We sought the strain along [1-100] under uniaxial stress at which the volume per atom of ZnHg2SeS2 (P3m1) reached 25.55 Å³ to within 0.01 Å³, using PBE calculations in the unnamed plane-wave code. The available runs covered -3, -2, -1 and 0 % and no other settings.

At -3 %, the first result was 25.46 Å³.

The result so far was too low. It is known that stretching a crystal usually gives it more volume, so -2 % was chosen next and gave 25.55 Å³.

That result lay close enough to the target of 25.55 Å³, so no further runs were made.